The question was which of 11 crystals that contain zinc comes to a shear modulus of 8.8 GPa, within 0.9 GPa. I calculated the shear modulus one candidate at a time with SevenNet-0 in SevenNet. The following table gives the formation energy of all the candidates, as found in earlier calculations.

| candidate | structure | formation energy (eV/atom) |
|---|---|---|
| Zn5CuO6 | P3m1 | -1.29 |
| Zn5PbTe6 | P3m1 | -0.46 |
| Zn6Te5Se | C2/m | -0.24 |
| ZnSiSb2 | P3m1 | 0.06 |
| Zn4TeSe2S | P3m1 | -0.65 |
| NaLiZn3Te4 | P-43m | -0.58 |
| Mg6ZnO7 | I4/mmm | -2.53 |
| ZnCd3HgTe4Se | C222 | -0.45 |
| MgZnCd2O4 | Pm | -1.53 |
| MgZn2CdSe4 | Cm | -0.82 |
| MgZnCd2O4 | R3m | -1.50 |

In earlier results for crystals that contain zinc, the ones with a higher formation energy mostly have a lower shear modulus, so I picked candidates with that in mind.

To begin with I took MgZnCd2O4 (R3m), which gave 26.9 GPa. Since the result was above the target, I moved to MgZn2CdSe4, with a higher formation energy of -0.82 eV/atom, and got 18.0 GPa. On a straight line through the previous two points the target falls at a formation energy of about -0.12 eV/atom. Taking the nearest candidate left, Zn6Te5Se (-0.24 eV/atom), gave 17.7 GPa. Being too high, the result pointed to a crystal with a higher formation energy. That was ZnSiSb2, at 0.06 eV/atom, with a result of 9.0 GPa. This is therefore the crystal the search was meant to find, reached after four runs.